Goal: the strain along [0001] under uniaxial stress at which In2Fe4Co (R-3m) has a uniaxial stress of 2.379 GPa, within 0.300 GPa. Calculations with PET-OMat-S in UPET 0.3.1. The settings are limited to -1.5, -0.75, +0.75 and +1.5 %.

Start at +0.75 %, giving 1.286 GPa.

The result so far is too low, and more stretching needs more tensile stress. +1.5 % is therefore next and gives 2.435 GPa.

The target of 2.379 GPa is met within tolerance, so the search stops here.